Which of 9 crystals that contain arsenic has a density of states near the Fermi level of 0.723 states/eV per atom, within 0.030 states/eV per atom? The density of states near the Fermi level is calculated with LDA in CP2K, one candidate at a time. Before these calculations, the structures had been relaxed with a different method, r2SCAN.

For all candidates the mean atomic mass is known in advance:

```
candidate  structure  mean atomic mass (u)
Al2AsN            Cm                  35.7
AlBSbAs         Pmm2                  58.6
RbLaAs          Imm2                  99.8
Ti4AlAsC2      P-6m2                  39.7
Cr3NiAs4       P-3m1                  64.3
Ga3As2N5       I-4m2                  42.9
Zr3As       P6_3/mmc                  87.1
MoAsP         Cmc2_1                  67.3
GaAs       NiAs type                  72.3
```

Among crystals that contain arsenic, earlier results show a common trend: the higher the mean atomic mass, the higher the density of states near the Fermi level, in most cases. This trend directs the search. We start with Zr3As, which gives 1.095 states/eV per atom. The result is above the target. The next candidate should have a lower mean atomic mass, and Cr3NiAs4 (mean atomic mass 64.3 u) gives 0.733 states/eV per atom. The search ends here after two runs: this crystal meets the target.